### Finding the share of Ti replaced by V that gives TiO2 (Pbca) the band gap I want

To find the share of Ti replaced by V at which TiO2 (Pbca) has a band gap of 0.44 eV (within 0.06 eV), I ran a series of r2SCAN calculations with VASP. Only 0, 37.5, 50 and 100 % are available as settings for the runs.

Starting at 100 %, the calculation yields 0.00 eV. The first run used the setting at the very end of the range, and its result was too low, so the search continued with the settings on the only side left, beginning with 37.5 %. It gave 0.41 eV. That falls within the tolerance, so no further runs are needed.